## Which share of Zr replaced by Hf gives ZrN (rock salt) the wanted transverse speed of sound

Search over the share of Zr replaced by Hf for ZrN (rock salt), target transverse speed of sound 4.673 km/s, tolerance 0.060 km/s. Method r2SCAN, program VASP. Available settings for the runs: 0, 25, 50, 75 and 100 %. No other values can be run.

Starting at 75 %, the result is 3.690 km/s. Result too low, direction unknown from one point. Run at 100 % gives 3.484 km/s. Wrong direction. Run at 25 %, on the other side, gives 4.258 km/s. Same direction, further: run at 0 %, giving 4.665 km/s. The target was 4.673 km/s, and this result is within tolerance. Done.